### Locating a crystal with a given density among crystals that contain silver

In this exercise, the density of 16 crystals that contain silver is calculated one candidate at a time, using r2SCAN in the unnamed code, until one comes within 0.200 g/cm³ of 7.157 g/cm³.

For every candidate, the mean atomic mass is already known and is given in the following table.

```
candidate             mean atomic mass (u)
ZrAg (P4/nmm)                          100
CaAgAs (P6_3/mmc)                       74
CuAgSn2 (P-3m1)                        102
AlAg (WC type)                          67
AgGaS2 (R-3m)                           60
Mg2GaAgTe4 (I-42m)                      92
YAgS2 (P-42_1m)                         65
Al12NiAgRh2 (I4/mmm)                    44
Cu2AgSn (P-6m2)                         88
Al3Ag (P-6m2)                           47
AlAg2BS4 (I-4)                          48
Cd3Ni2AgPtSn3 (Pm)                     111
Zr4Ti4CdAg3 (I4mm)                      83
NiAgIr2 (P4/mmm)                       138
CuAg4AuSn6 (R-3)                       117
LaAg2 (P6/mmm)                         118
```

For crystals that contain silver, previous calculations suggest that the mean atomic mass and the density tend to rise together. We choose the next candidate on that basis.

For Cu2AgSn, the first candidate, the calculated density is 8.276 g/cm³. The value lies above the target, and the next choice is therefore CaAgAs, with a lower mean atomic mass of 74 u. Its result is 5.522 g/cm³. The last two results, joined by a straight line, point to a mean atomic mass near 82 u. We therefore try Zr4Ti4CdAg3 (83 u), the nearest remaining candidate, and obtain 7.082 g/cm³. The search ends with Zr4Ti4CdAg3, whose value of 7.082 g/cm³ is within the tolerance.